The task is to find which of 9 crystals of space group P31c has a lattice parameter a of 10.12 Å, within 0.10 Å. The lattice parameter a is calculated for one candidate at a time, with PBEsol in the unnamed plane-wave code. Known values of the mean atomic mass for the candidates are these.

\begin{tabular}{lr}
\hline
candidate & mean atomic mass (u) \\
\hline
Ge3P4 & 49 \\
Si3Sb4 & 82 \\
Si3As4 & 55 \\
Ge3N4 & 39 \\
Si3N4 & 20 \\
Sn3N4 & 59 \\
Ge3Sb4 & 101 \\
Si3P4 & 30 \\
Ge3As4 & 74 \\
\hline
\end{tabular}

Among crystals of space group P31c, a higher mean atomic mass mostly goes with a larger lattice parameter a. Earlier results show this. The choice of candidate follows from it. The opening candidate is Ge3N4, with a result of 8.23 Å. This lies below the target. The search moves to a higher mean atomic mass. The candidate is Si3Sb4 (82 u), and it gives 10.92 Å. The last two results define a straight line. It reaches the target at a mean atomic mass of roughly 69 u. Ge3As4, at 74 u, is the nearest remaining crystal. It yields 10.32 Å. The result is too high. Next comes Si3As4, with a lower mean atomic mass of 55 u. Its value is 10.05 Å. That is the crystal looked for. No further candidates are needed.